The biaxial strain in the (010) plane at which Ca4GeN4 (P2_1/c) attains a chosen density

We next determine the biaxial strain in the (010) plane that gives Ca4GeN4 (P2_1/c) a density of 3.53 g/cm³, within 0.02 g/cm³, through a series of r2SCAN calculations in the unnamed plane-wave code. Runs are available at -3, -1.5, 0, +1.5 and +3 % and at no other settings.

The first run, at 0 %, gives 3.47 g/cm³.

The value so far is too low. Since stretching a crystal usually lowers its density, the next run moved to -1.5 %, which gave 3.54 g/cm³.

That result lies within the tolerance, and no further runs were needed. The search took two runs in total.

For exactly 3.53 g/cm³, interpolating between the runs gives a setting of about -1.29 %.